This workflow searches 8 crystals that contain nitrogen for one whose minimum direct gap equals 4.3 eV to within 0.1 eV, calculating candidates one after another with SG4 in VASP 6.6.1. The table below gives the mean atomic mass of each candidate, which is available before the search begins.

| candidate | structure | mean atomic mass (u) |
|---|---|---|
| Ga3AlN4 | R3m | 37 |
| Si3N4 | P6_3/m | 20 |
| MgGeN2 | I-42d | 31 |
| HfCdN2 | I4_1/amd | 80 |
| MgHfN2 | I4_1/amd | 58 |
| SrZn2N2 | P-3m1 | 49 |
| Al4GaAs3N2 | I-4m2 | 43 |
| GaN | rock salt | 42 |

Among crystals that contain nitrogen, earlier results show that those with a higher mean atomic mass mostly have a smaller minimum direct gap. This guides the choice of the next candidate. The search starts with Al4GaAs3N2, and the calculation gives 1.0 eV. The result falls short of the target, so the search moves to MgGeN2, whose mean atomic mass of 31 u is lower. It gives 2.6 eV. Since the result lies below the target, a crystal with a lower mean atomic mass is taken next: Si3N4, at 20 u, which gives 4.4 eV. With this value the crystal meets the requirement, and no further candidates need to be calculated.